## Picking a crystal from crystals of two elements by its maximum zone-centre phonon frequency without LO shift

The question is which of 12 crystals of two elements has a maximum zone-centre phonon frequency without LO shift of 109.2 cm⁻¹, within 10.0 cm⁻¹. I calculated candidates one at a time using vdW-DF-cx in VASP. From earlier calculations I have the volume per atom for every candidate:

| candidate | volume per atom (Å³) |
|---|---|
| TaN (WC type) | 10.73 |
| AlNi (CsCl type) | 11.82 |
| HgTe (zinc blende) | 35.03 |
| GaAs (zinc blende) | 22.90 |
| NiTe (NiAs type) | 17.96 |
| AlCo (CsCl type) | 11.32 |
| FePd (CsCl type) | 13.56 |
| MnAl (CsCl type) | 12.44 |
| NiMo (CsCl type) | 13.01 |
| HgSe (zinc blende) | 29.42 |
| InSe (rock salt) | 24.85 |
| InTe (rock salt) | 29.58 |

The choice follows a trend seen earlier among crystals of two elements, where a larger volume per atom mostly goes with a lower maximum zone-centre phonon frequency without LO shift.

I began with TaN and got 557.1 cm⁻¹.

That is too high, so next is a crystal with a larger volume per atom: HgTe, with 35.03 Å³. It gives 108.0 cm⁻¹.

That is close enough to 109.2 cm⁻¹, so the search ends with this crystal.